# Volume per atom of Rb12IBr10Cl (C2/m) as a function of pressure

The question is which pressure gives Rb12IBr10Cl (C2/m) a volume per atom of 32.4 Å³, allowing 0.3 Å³. It is settled by r2SCAN calculations in VASP 6.6.1. Of all possible settings, only 0, 1.5, 3 and 4.5 GPa are covered by calculations.

A first calculation at 0 GPa returns 35.5 Å³.

So far the result is too high, and pressure lowers the volume per atom. The search therefore moves to 3 GPa, which gives 31.3 Å³.

The runs at 0 GPa and 3 GPa enclose the target. The next one, at 1.5 GPa, returns 33.0 Å³.

The search ends without a match. The target of 32.4 Å³ falls between the results for 1.5 GPa and 3 GPa, two neighbouring settings, and neither is within the tolerance. 1.5 GPa is closer, with 33.0 Å³, and a straight line between the results meets the target at about 2.0 GPa.